I wanted to find, among 10 crystals of three elements, one with a longitudinal speed of sound of 6.38 km/s give or take 0.10 km/s. Each candidate was calculated in turn with LDA in VASP.

From earlier calculations I already had the mean nearest-neighbour distance of each candidate:

```
candidate	mean nearest-neighbour distance (Å)
InPt2As (Pmn2_1)	2.5579
BaAgAs (P6_3/mmc)	2.8748
SiSn3C4 (P-43m)	2.0072
Ca2TeSe (P4/mmm)	3.0143
CoAgSb2 (P-3m1)	2.5957
Al2CoRu (P4/mmm)	2.4854
Sn2SeS (R-3m)	2.8800
TeSeO6 (R-3)	1.8159
NaTaO2 (P6_3/mmc)	2.1677
Ca2PI (R-3m)	2.9121
```

In earlier results for crystals of three elements, the ones with a larger mean nearest-neighbour distance mostly had a lower longitudinal speed of sound, which is what I used here.

The first candidate is Ca2PI, and its longitudinal speed of sound comes out as 4.57 km/s.

That is too low. The next candidate has a smaller mean nearest-neighbour distance. It is NaTaO2, at 2.1677 Å, and it gives 6.06 km/s.

A straight line through the last two results puts the target at a mean nearest-neighbour distance of about 2.0078 Å. Of the candidates left, SiSn3C4 comes nearest with 2.0072 Å, and it gives 6.89 km/s.

So the search ends without a result this time. Given what I've computed and the rule I followed, a mean nearest-neighbour distance between 2.0072 Å and 2.1677 Å is what I'd need, but there's no untried candidate left in that range. The value that came closest was that of NaTaO2, 6.06 km/s, and that was after three runs.